## How I found the biaxial strain in the (001) plane for a chosen mean nearest-neighbour distance in CdF2 (fluorite)

To find the biaxial strain in the (001) plane that brings the mean nearest-neighbour distance of CdF2 (fluorite) to 2.346 Å (within 0.002 Å), I ran a series of PBE calculations in SIESTA 5.4.2. Keep in mind that I can only compute at -3.6, -2.4, -1.2 and 0 %.

First I tried 0 %. That gives 2.378 Å.
At this point the value is too high. Since stretching a crystal usually moves its atoms apart, I moved to -1.2 %, which gave 2.366 Å.
A straight line through the last two runs reaches the target at about -3.2 %. The nearest setting I can use is -3.6 %, which gives 2.345 Å.
That meets the target within the tolerance, after three runs.